HfTaC2 (R-3m): matching a target lattice parameter c by varying the share of C replaced by N

The task was to set the share of C replaced by N so that HfTaC2 (R-3m) had a lattice parameter c of 15.571 Å, within 0.004 Å. Calculations with LDA in VASP answered it. The available settings were 0, 7.14, 12.5 and 25 %. No others could be used.

We started at 0 %. The result was 15.607 Å.

The first run had used the setting at one end of the range. Its result was too high. Only settings on one side were left. The next was 12.5 %. It gave 15.570 Å. That fell within the tolerance. No further run was needed.